**Search of crystals that contain hafnium for a wanted longitudinal speed of sound**

Which of these 11 crystals that contain hafnium has a longitudinal speed of sound of 4.553 km/s, give or take 0.100 km/s? One candidate at a time, PET-MAD-S 1.6 calculations in UPET answer that. The table lists the known mean atomic mass for each candidate.

```json
[
  {"candidate": "HfCu2WO6 (R-3)", "mean atomic mass (u)": 58.54},
  {"candidate": "HfTa2CN2 (P3m1)", "mean atomic mass (u)": 96.74},
  {"candidate": "Hf2SnN4 (Imma)", "mean atomic mass (u)": 75.96},
  {"candidate": "HfTiTe4 (Pc)", "mean atomic mass (u)": 122.79},
  {"candidate": "HfTeF2 (P4/mmm)", "mean atomic mass (u)": 86.02},
  {"candidate": "Hf4Ta3C7 (C2/m)", "mean atomic mass (u)": 95.78},
  {"candidate": "HfTi2CN2 (Immm)", "mean atomic mass (u)": 52.37},
  {"candidate": "ZrHf2Nb2N5 (I4mm)", "mean atomic mass (u)": 70.41},
  {"candidate": "ZrHf2AsC (R3m)", "mean atomic mass (u)": 107.03},
  {"candidate": "BaHfBiP (R3m)", "mean atomic mass (u)": 138.94},
  {"candidate": "HfTa2Nb3C6 (Cm)", "mean atomic mass (u)": 74.26}
]
```

Earlier results for crystals that contain hafnium show that those with a higher mean atomic mass mostly have a lower longitudinal speed of sound, which helps guide the choice.

A first run on HfTi2CN2 yields 7.499 km/s. That is too high, so a crystal with a higher mean atomic mass comes next: HfTiTe4, whose mean atomic mass is 122.79 u. It gives 3.630 km/s. A straight line through the last two results puts the target at a mean atomic mass of about 105.99 u. Of those left, ZrHf2AsC comes nearest (107.03 u), and it gives 4.557 km/s. With that, the search is over, since this crystal meets the target within tolerance.